Target: a volume per atom of 20.0 Å³ for SiGe (Pmma), within 0.1 Å³, reached by adjusting the biaxial strain in the (100) plane. Each run is an LDA calculation in CP2K. Runs are restricted to the settings -3, -2, -1 and 0 %.

The first run is made at 0 %. Result: 20.6 Å³.
So far the result is too high. It is known that stretching a crystal usually gives it more volume. The next setting was therefore -2 %, which gave 20.0 Å³.
This is close enough to the target. The search was completed in two runs.